This search looked for a maximum zone-centre phonon frequency without LO shift of 763 cm⁻¹, within 20 cm⁻¹, among 10 crystals that contain tellurium. The maximum zone-centre phonon frequency without LO shift was computed candidate by candidate with PBE in the unnamed plane-wave code.

Each candidate's mean nearest-neighbour distance, as obtained in earlier calculations, is given in the following table.

| candidate | structure | mean nearest-neighbour distance (Å) |
|---|---|---|
| Zn2Hg3Te3Se2 | R3m | 2.6721 |
| WTeO6 | P4mm | 1.8742 |
| RuTe2 | Pa-3 | 2.6754 |
| Hg3TeS2 | P3m1 | 2.6297 |
| Mg2Hg2TeSe3 | P3m1 | 2.6627 |
| Sn2PbTe2Se | P3m1 | 3.1111 |
| Cd5Te2S3 | R3m | 2.6213 |
| NaSc2CuTe4 | P4/mmm | 2.9363 |
| SrLaAgTeO6 | F-43m | 2.1747 |
| Hg5Te2S3 | R3m | 2.6413 |

Earlier results for crystals that contain tellurium showed that those with a larger mean nearest-neighbour distance mostly had a lower maximum zone-centre phonon frequency without LO shift. This trend guided the choice of candidates.

The search began with Cd5Te2S3, which gave 271 cm⁻¹. The result lay below the target. The next candidate, WTeO6, had a smaller mean nearest-neighbour distance (1.8742 Å) and gave 955 cm⁻¹. The last two results, joined by a straight line, pointed to a mean nearest-neighbour distance of about 2.0839 Å. Among the remaining crystals, SrLaAgTeO6 was closest at 2.1747 Å, giving 641 cm⁻¹. The search, aimed at 763 cm⁻¹, stopped with no candidate left to try in the indicated range. The data collected and the rule guiding the search put the mean nearest-neighbour distance of the wanted crystal between 1.8742 Å and 2.1747 Å. The closest value obtained was 641 cm⁻¹, for SrLaAgTeO6.